## Looking for the biaxial strain in the (001) plane that gives Cd5Hg2Te6Se (Imm2) the wanted mean nearest-neighbour distance

Looking for the biaxial strain in the (001) plane that puts the mean nearest-neighbour distance of Cd5Hg2Te6Se (Imm2) at 2.7558 Å to within 0.0010 Å, using Stillinger-Weber calculations in LAMMPS 22 Jul 2025. The available settings are limited to 0, +1, +2 and +3 %, and the answer must be sought among these.

Run 1 at 0 % gives 2.7481 Å. +1 % is the next setting to try, since the current value is too low and stretching a crystal usually moves its atoms apart. It comes out at 2.7565 Å. Close enough to 2.7558 Å, so we're done.